I searched 9 films with (100) faces for an ionisation energy of 5.346 eV, with a tolerance of 0.100 eV, calculating one candidate at a time with rSCAN in VASP 6.6.1. I took the crystal structures from an earlier relaxation with PBE and did not relax them again.

For each candidate, the band gap is known from earlier calculations and is shown below.

```json
[
  {"candidate": "Al3Ga2As5(100)", "crystal structure": "I-4m2", "film": "4.1 Å", "band gap (eV)": 2.1},
  {"candidate": "Al3SbAs2(100)", "crystal structure": "I-4m2", "film": "4.2 Å", "band gap (eV)": 1.7},
  {"candidate": "SiGeO4(100)", "crystal structure": "Cmmm", "film": "9.2 Å", "band gap (eV)": 2.9},
  {"candidate": "HfTiO4(100)", "crystal structure": "I-4m2", "film": "7.8 Å", "band gap (eV)": 3.3},
  {"candidate": "Pb5Se4S(100)", "crystal structure": "Immm", "film": "8.7 Å", "band gap (eV)": 1.4},
  {"candidate": "PrClO(100)", "crystal structure": "P4/nmm", "film": "4.0 Å", "band gap (eV)": 1.1},
  {"candidate": "SnSiO4(100)", "crystal structure": "P2_1", "film": "9.3 Å", "band gap (eV)": 3.0},
  {"candidate": "Na5SrCaP3(100)", "crystal structure": "I-4m2", "film": "9.9 Å", "band gap (eV)": 0.2},
  {"candidate": "Zr2Ti2SeO7(100)", "crystal structure": "–", "film": "8 Å, Se at the surface", "band gap (eV)": 2.8}
]
```

Earlier results for films with (100) faces suggest that the ionisation energy is mostly higher when the band gap is larger. That guided my choice.

First I calculated Na5SrCaP3(100) and got 2.467 eV. The value is too low, so Al3SbAs2(100) is tried next for its larger band gap of 1.7 eV. It gives 5.405 eV. This crystal is the one I was searching for.